The question is which of 14 crystals that contain tantalum has a density of states near the Fermi level within 0.030 states/eV per atom of 0.643 states/eV per atom. Calculations with HSE06 in VASP are made for one candidate after another. The crystal structures had been relaxed with r2SCAN before these calculations.

For all candidates, the mean atomic mass is known in advance. It is listed in the following table.

\begin{tabular}{lrr}
\hline
candidate & structure & mean atomic mass (u) \\
\hline
TaPd & P4/mmm & 143.7 \\
TaB2 & R-3m & 67.5 \\
TiTaPb2O6 & P4/mmm & 73.9 \\
Ta3NbRu4 & I4/mmm & 130.0 \\
Ta2Nb2CN3 & Cm & 75.2 \\
Ta2NbC3 & P-3m1 & 81.8 \\
TaNbRh6 & P4/mmm & 111.4 \\
Ta6InSn & Pm-3 & 164.9 \\
Ta3Ru & P4/mmm & 161.0 \\
TiTa & P4/nmm & 114.4 \\
Ta2Cu3 & I4/mmm & 110.5 \\
Ti2TaSiC4 & P3m1 & 44.1 \\
TaNbW2 & Pmmm & 160.4 \\
BaSrTa2O6 & P4/mmm & 68.3 \\
\hline
\end{tabular}

Within crystals that contain tantalum, earlier results show a trend. Those whose mean atomic mass is higher mostly have a density of states near the Fermi level that is higher. This trend guides which candidate is taken next.

The first candidate is Ti2TaSiC4. Its density of states near the Fermi level comes out as 0.245 states/eV per atom.

Since the result is too low, Ta2NbC3 is chosen next for its higher mean atomic mass of 81.8 u. It yields 0.273 states/eV per atom.

Being below the target, this calls for a candidate with a higher mean atomic mass. Ta3NbRu4, at 130.0 u, gives 0.582 states/eV per atom.

Line through the last two results: mean atomic mass ≈ 139.5 u. Nearest candidate left is TaPd at 143.7 u. It gives 0.533 states/eV per atom.

With TaPd, the search moved away from the target despite the rule of thumb. The mean atomic mass is only part of the picture. A result that is too low calls for a higher mean atomic mass. The candidate TaNbW2 has 160.4 u. It yields 0.614 states/eV per atom.

With this result, the target of 0.643 states/eV per atom is met within the tolerance. The crystal sought has thus been found.